The question addressed here is which pressure gives TaGaPb2N4 (P4mm) a band gap of 1.00 eV, with a tolerance of 0.01 eV. The answer is obtained from HSE06@PBE calculations in GPAW 26.7.0. Prior to these calculations, all structures were relaxed with PBEsol. Calculations are available only at the following settings: 0, 3, 6 and 9 GPa.

The search begins at 0 GPa, where the result is 1.12 eV. At the extreme setting used first, the computed value is too high. The remaining settings lie on a single side, and 6 GPa is taken next. It gives 1.00 eV. The deviation from 1.00 eV is within the tolerance. The search is therefore complete after two runs.